A target elastic constant C33 among crystals that contain boron

There are 12 crystals that contain boron to choose from, and the target is an elastic constant C33 of 158.20 GPa, within 10.00 GPa. Each candidate gets its own MACE-MPA-0 calculation in MACE 0.3.16. As a starting point, here is the volume per atom of each candidate from earlier calculations.

```
candidate          volume per atom (Å³)
In2BAsP2 (P3m1)                    22.5
BAsO4 (I-4)                        12.3
Al2B2Sb2AsP (R3m)                  20.5
ScBS3 (R-3c)                       19.3
Al2CuB6 (R-3m)                      8.3
Al5BSb6 (P3m1)                     28.0
Ca2HgB2O6 (R-3m)                   13.0
B5P4N (R3m)                        10.5
LaScB2O6 (R-3)                     12.0
AlIn2BSb4 (P-4m2)                  29.7
AlBO3 (R-3c)                        8.2
YZrCo6B4 (P6/mmm)                  10.5
```

Guided by earlier results for crystals that contain boron, the search relies on the finding that those with a larger volume per atom mostly show a lower elastic constant C33. The search starts with Al2CuB6, which gives 336.39 GPa. Since the value is above the target, Al2B2Sb2AsP follows, its volume per atom of 20.5 Å³ being larger. It returns 142.59 GPa. By a linear estimate from the last two results, the target lies near a volume per atom of 19.5 Å³. The closest remaining candidate is ScBS3, at 19.3 Å³, which yields 89.56 GPa. The result for ScBS3 moved away from the target, against the rule of thumb, so volume per atom is not all that counts. The search goes on. To bring the value up, a crystal with a smaller volume per atom is chosen: Ca2HgB2O6, at 13.0 Å³. It gives 162.06 GPa. That matches the target of 158.20 GPa, so this crystal is the one sought.